At which pressure does the lattice parameter c of Ti2MoN3 (Immm) reach 9.17 Å, within 0.01 Å? This was determined by r2SCAN calculations in VASP 6.6.1. The setting may take the values 0, 3, 6 and 12 GPa and no others.

Starting at 6 GPa, the calculation returns 9.11 Å.

So far the value is too low. It is known that pressure usually shortens the lattice parameters. The search therefore continues with 0 GPa, and the result is 9.17 Å. This agrees with the target of 9.17 Å within the tolerance, and the search ends after two runs.